## Adjusting the share of Pd replaced by Ni to set the lattice parameter b of Pd2B (Pnnm)

At which share of Pd replaced by Ni does the lattice parameter b of Pd2B (Pnnm) reach 3.9461 Å, within 0.0400 Å? Calculations with BEEF-vdW in VASP 6.6.1 answer this. Only a discrete set of settings can be examined here, namely 0, 12.5, 62.5 and 75 %.

We begin at 62.5 % and obtain 4.0378 Å.
This is too high, and a single run does not tell us in which direction to move, so a second run is made at 0 %. It gives 5.1808 Å.
The last step went the wrong way, so the next run is made on the other side, at 75 %. It gives 3.9501 Å.
This lies within the tolerance of the target, so the search ends after three runs.